# The minimum direct gap of crystals that contain zinc: a search for a target value

Out of 9 crystals that contain zinc, we look for a crystal whose minimum direct gap comes to 3.5 eV, allowing 0.1 eV. Its minimum direct gap is computed candidate by candidate with HSE06 in VASP 6.6.1. Before these calculations, the crystal structures had been relaxed with a different method, namely r2SCAN. Each candidate's mean atomic mass, known beforehand, appears in the table that follows.

```
candidate,structure,mean atomic mass (u)
ZnCdTe2,R3m,108.25
ZnCd5Te4Se2,P3m1,107.98
MgZnCd2Te4,Amm2,103.11
ZnAlGaSe4,I-4,68.28
Zn3Cd3Te5S,P3m1,100.29
Ta2ZnO6,P4_2/mnm,58.14
MgZnSi2O6,C2/c,24.18
BaZn2AsP,P4mm,74.80
MgZn3Te4,P3m1,91.36
```

For crystals that contain zinc, earlier results suggest that the mean atomic mass and the minimum direct gap tend to move in opposite directions: a higher mean atomic mass mostly comes with a smaller minimum direct gap. This guides the choice of candidates. Our first calculation is for MgZnSi2O6, and it returns a minimum direct gap of 6.2 eV. Because the last value is too high, the next candidate should have a higher mean atomic mass. ZnAlGaSe4, at 68.28 u, is chosen and yields 3.0 eV. The linear estimate based on the two most recent results is a mean atomic mass of about 61.39 u. Ta2ZnO6 comes closest among the remaining crystals, at 58.14 u, and gives 4.4 eV. At this point the search comes to an end without finding the crystal it was after. Both the guiding rule and the earlier results indicate a mean atomic mass between 58.14 u and 68.28 u, but among the candidates not yet tried there is none whose mean atomic mass lies between these bounds. The closest of the computed values was that of ZnAlGaSe4, namely 3.0 eV.